The search covers 10 crystals that contain arsenic. Target: a formation energy of -0.250 eV/atom, within 0.040 eV/atom. Each run is one PBE calculation in Quantum ESPRESSO 7.5 for one candidate. For every candidate, we already know the mean atomic mass:

| candidate | structure | mean atomic mass (u) |
|---|---|---|
| AlIn4As4P | R3m | 82 |
| In5Sb4As | Imm2 | 114 |
| AlGa5SbAs5 | Pm | 73 |
| MgZnAsF | P-6m2 | 46 |
| Ga5As4P | I-4m2 | 68 |
| Ga2SbAs | P-4m2 | 84 |
| Y2Si3As4O3 | P-42_1m | 51 |
| AlIn5As6 | Immm | 88 |
| Al5In2As6P | Cm | 60 |
| Al2GaBAs4 | Pm | 54 |

Among crystals that contain arsenic, earlier results link mean atomic mass and formation energy: those with a higher mean atomic mass mostly have a higher formation energy. This helps us pick.

1. We start with Al5In2As6P. The result is -0.420 eV/atom.
2. Below the target. Next candidate: Ga5As4P, with a higher mean atomic mass of 68 u. Result: -0.357 eV/atom.
3. A straight line through the last two results puts the target at a mean atomic mass of about 82 u. Of the remaining candidates, AlIn4As4P comes nearest (82 u). It gives -0.273 eV/atom.

That matches the target. The search stops here.